At which biaxial strain in the (0001) plane does the volume per atom of Li3In2 (R-3m) reach 18.87 Å³, within 0.03 Å³? Calculations with PET-OMat-S in UPET 0.3.1 answer this. Only the settings -1, -0.5, 0, +0.5 and +1 % are available for a run, and the search stays within them.

A first run at +1 % returns 19.38 Å³. So far the value is too high. We know that stretching a crystal usually gives it more volume. This points to 0 % as the next setting, and it yields 19.03 Å³. A linear estimate gives about −0.46 %. Since −0.5 % is the nearest available setting, we run it and get 18.86 Å³. The search ends here, since the result matches 18.87 Å³ within the tolerance.